The goal is a volume per atom of 15.9 Å³ for TaGa3 (I4/mmm), within 0.1 Å³. We vary the biaxial strain in the (001) plane and calculate with PBEsol in the unnamed plane-wave code. Calculations are available only at -1.2, 0, +1.2 and +2.4 %.

Run one uses +1.2 % and gives 15.7 Å³. The value so far is too low. Since stretching a crystal usually gives it more volume, the next run uses +2.4 %. It gives 15.9 Å³. This is within the tolerance of the target, so the search stops.